### Dependence of the mean nearest-neighbour distance of GaAs (zinc blende) on strain along [111] under uniaxial stress

Target: mean nearest-neighbour distance of GaAs (zinc blende) equal to 2.4901 Å ± 0.0008 Å, varying the strain along [111] under uniaxial stress. Method: MACE-MPA-0, run in MACE. The set of permitted settings is restricted to -1, 0, +1 and +2 %.

The first run, at +1 %, gives 2.4873 Å. It is known that stretching a crystal usually moves its atoms apart. With the present value too low, the next run uses +2 % and gives 2.4897 Å. The result, 2.4897 Å at +2 %, lies within the tolerance. The search ends after two runs.